## Adjusting the biaxial strain in the (001) plane to set the volume per atom of Ni3Sn2Sb2 (C2/m)

For Ni3Sn2Sb2 (C2/m), we searched for the biaxial strain in the (001) plane yielding a volume per atom of 19.083 Å³ within 0.030 Å³, with each run calculated at the PBE level in the unnamed code. Runs can be carried out only at -1, 0, +1 and +2 %, with no intermediate settings.

At 0 %, the initial run returns 18.688 Å³. It is known that stretching a crystal usually gives it more volume. As the value reached so far is too low, the search moves to the side this points to, where +2 % gives 19.093 Å³. With this result inside the tolerance, the search stops, having taken two runs in total.